To find the share of In replaced by Ga that gives In8SbAsP6 (Cm) a bulk modulus of 68.20 GPa (within 0.50 GPa), I ran MACE with MACE-MPA-0 at several settings. We can only run it at 25, 62.5, 75 and 100 %.

First I tried 62.5 %. The result was 67.02 GPa. That was below the target, and one run can't show the direction. A second run at 25 % gave 62.68 GPa.

Drawing a straight line through the last two points gives about 73 %. The closest I could run was 75 %, which gave 68.33 GPa. This lies within the tolerance of the target. The search took three runs.